For SiGe2SnO8 (Pmmm), we search for the strain along [010] under uniaxial stress that gives a density of 5.904 g/cm³, within 0.006 g/cm³. Each run uses rigid-ion Morse in LAMMPS. The workflow accepts only -2, -1, 0, +1 and +2 % as settings, so the answer has to come from this list.

We start at 0 % and get 5.965 g/cm³. The current value is too high. Physics tells us that stretching a crystal usually lowers its density. On that basis we pick +2 % next and get 5.908 g/cm³. That is within the tolerance, so no further runs are needed.